**Tuning the lattice parameter c of Zn2PI (R3m) through the pressure**

For Zn2PI (R3m), we search for the pressure that gives a lattice parameter c of 21.42 Å, within 0.03 Å, using PBEsol as implemented in VASP. We compute this quantity only at 0, 0.5, 1 and 1.5 GPa.

We start at 1.5 GPa and obtain 20.81 Å.

Because pressure usually shortens the lattice parameters and the present value is too low, we choose 1 GPa as the next setting. It gives 20.97 Å.

From a linear estimate, the target lies at about -0.41 GPa. The nearest setting we can use is 0 GPa, and it yields 21.43 Å.

This result lies within the tolerance, and the search ends.